We have 8 crystals of space group P-62m and want the one with a maximum instantaneous d-shell moment of 1.62 μB, allowing 0.01 μB. The maximum instantaneous d-shell moment is calculated with PBEsol+DMFT in w2dynamics 1.1.5 on the bands of Quantum ESPRESSO 7.5 for one candidate at a time. For the geometry, we used structures that had already been relaxed with r2SCAN. The DMFT results are for the paramagnetic state at 600 K.

We start from the maximum lasting d-shell moment of each candidate, which earlier calculations provide. The values are collected below.

```
candidate    max. lasting moment of a d shell (μB)
VO                                            1.43
Ti3Ta3SiGe2                                   0.14
Ta5NbN6                                       0.08
TiIrSi                                        0.14
TiTaGe                                        0.16
TaPdSi                                        0.03
TaMoSi                                        0.09
ZrTi5O6                                       0.03
```

Earlier results tell us something useful here: among crystals of space group P-62m, the maximum instantaneous d-shell moment is mostly larger when the maximum lasting d-shell moment is larger. The choice of candidates follows this trend. We start with VO. Its maximum instantaneous d-shell moment is 2.22 μB. That is too high, so the next candidate should have a smaller maximum lasting d-shell moment: TiTaGe, with 0.16 μB. It gives 1.62 μB. This is within the tolerance, so this crystal is the one we were looking for.